This search covers 12 crystals of space group I-4 and looks for a lattice parameter a of 5.58 Å within 0.04 Å, using r2SCAN+D3(BJ) as implemented in the unnamed code for one candidate after another. For every candidate we already know the mean atomic mass. It is listed below.

| candidate | mean atomic mass (u) |
|---|---|
| LiIn2AgS4 | 59.09 |
| NbInS4 | 55.99 |
| BeCdSn2P4 | 60.34 |
| NbAsS4 | 49.34 |
| Zn2SiGeAs4 | 66.40 |
| Zn2SiGeP4 | 44.42 |
| Zn2SiGeSb4 | 89.81 |
| NbPS4 | 42.02 |
| Al2GaInN4 | 36.82 |
| Cd2SiGeN4 | 47.70 |
| Sr2SiGeN4 | 41.50 |
| Zn2GeSnAs4 | 77.72 |

For crystals of space group I-4, earlier results show a lattice parameter a that is mostly larger where the mean atomic mass is higher. We let this guide which candidate to try.

For Zn2SiGeP4, the first candidate, the lattice parameter a is 5.39 Å.

That is too low, so next we take a crystal with a higher mean atomic mass: NbAsS4, whose mean atomic mass is 49.34 u. It gives 5.42 Å.

Drawing a straight line through the last two points, we expect the target near a mean atomic mass of 75.58 u. So we take Zn2GeSnAs4 (77.72 u) and get 5.74 Å.

Fitting a straight line to the last two results gives an estimated mean atomic mass of 63.53 u. Zn2SiGeAs4, at 66.40 u, is the best match left. It yields 5.61 Å.

That is within the tolerance, so this is the crystal we were looking for.